Determination of the biaxial strain in the (0001) plane at which Li8HfO6 (R-3) reaches a specified mean nearest-neighbour distance

This entry records the search for the biaxial strain in the (0001) plane at which the mean nearest-neighbour distance of Li8HfO6 (R-3) reaches 1.96 Å, within 0.01 Å. Each run is a PBEsol calculation performed in ABINIT 10.8.3. Calculations are available only at the following settings: -1.5, 0, +1.5 and +3 %.

The first run, at 0 %, gives 1.92 Å. So far the result is too low. It is known that stretching a crystal usually moves its atoms apart. The search therefore moves to +1.5 %, which yields 1.94 Å. The straight line defined by the last two runs meets the target at approximately +3.0 %. The next run is therefore made at +3 %, the nearest available setting, giving 1.96 Å. This is close enough to the target of 1.96 Å to satisfy the tolerance. The search therefore ends, having required three runs.